Among 11 crystals of space group I-4m2, a crystal with a minimum direct gap of 0.99 eV, within 0.10 eV, was sought. Candidates were calculated one after another using PBEsol in Quantum ESPRESSO. For each candidate, volume per atom was available from earlier calculations and is shown here.

```
candidate    volume per atom (Å³)
Al3Sb2P                    25.942
Mg2CdS3                    23.256
Al2Ga2InAs5                23.827
Si2GeSnO8                   9.980
ZrHfSiGeO8                 11.184
Y2TeSe2                    32.903
Al4GaAs3N2                 17.159
Mg4CdO5                    12.717
Mg5TeSe4                   27.472
Al2GaN3                    10.788
LaYV2O8                    13.998
```

For crystals of space group I-4m2, earlier results indicated that minimum direct gap mostly fell as volume per atom rose, with a larger volume per atom giving a smaller minimum direct gap. Candidates were chosen accordingly. Y2TeSe2 was calculated first and gave 0.63 eV. Being too low, the value called for a crystal with a smaller volume per atom. Al3Sb2P, at 25.942 Å³, was chosen and gave 0.79 eV. A straight line through the last two results gave about 17.241 Å³ for the volume per atom at the target. The candidate left closest to this was Al4GaAs3N2, at 17.159 Å³, and it gave 0.98 eV. With a result within the tolerance around the target of 0.99 eV, this crystal was taken as the match after three runs.